Locating the pressure at which ScS (rock salt) attains a given longitudinal speed of sound

Using UPET 0.3.1 with PET-OMAD-S, we determine the pressure at which the longitudinal speed of sound of ScS (rock salt) comes to 7.14 km/s, allowing a tolerance of 0.03 km/s. Runs are limited to 0, 2.5, 5 and 7.5 GPa, and no intermediate settings are available.

At 0 GPa, the starting point, the result is 6.98 km/s.

At the extreme setting used first, the value was too low. Settings on one side are therefore the only ones left, and 5 GPa was tried next. It gave 7.35 km/s.

A linear estimate from the last two results places the target near 2.2 GPa. We therefore run at 2.5 GPa, the closest available setting, and obtain 7.14 km/s.

The result is within the tolerance of the target value, so no further runs are needed.